The aim is to find the biaxial strain in the (001) plane at which the volume per atom of K3Nb2BiO9 (P4mm) reaches 13.9 Å³, within 0.1 Å³. Calculations with PET-OMAD-S in UPET 0.3.1 are used to answer this. Calculations are available only at the settings 0, +1.2, +2.4 and +3.6 %.

The initial run is made at +1.2 % and gives 13.7 Å³. At this stage the value was too low. It is known that stretching a crystal usually gives it more volume. The search therefore turned to +3.6 %, and the result was 14.2 Å³. The last two results, joined by a straight line, point to about +2.2 %. Since the nearest available setting is +2.4 %, the next run is made there. It gives 13.9 Å³. The target is met at +2.4 %, where the calculation gives 13.9 Å³. This took three runs.